Effect of strain along [11-20] under uniaxial stress on the uniaxial stress of MoC (WC type)

Calculations with PET-OMat-S in UPET were run to find the strain along [11-20] under uniaxial stress that brings the uniaxial stress of MoC (WC type) to -4.2 GPa, within 0.8 GPa. Calculations can only be run at -1.5, -0.75, +0.75 and +1.5 %.

A first run at +0.75 % results in 3.7 GPa. Because more stretching needs more tensile stress, a value that is too high calls for a move toward -0.75 %. The run there gives -4.4 GPa.

That is close enough to -4.2 GPa, so the search stops after two runs. About -0.713 % would give exactly -4.2 GPa, interpolating between the runs.